Setting the pressure to hit a target lattice parameter c for TaNbP2 (P-6m2)

To find the pressure that gives TaNbP2 (P-6m2) a lattice parameter c of 6.6027 Å (within 0.0040 Å), I ran CP2K 2026.2 with PBE at several settings. We can only run it at 0, 4, 8 and 16 GPa.

I started at 4 GPa. That gave 6.6555 Å. So far the value is too high. Since pressure usually shortens the lattice parameters, the next setting should be 16 GPa. It gives 6.6025 Å. This lies within the tolerance of the target. The search took two runs. Between the runs, an interpolation puts exactly 6.6027 Å near 15.95 GPa.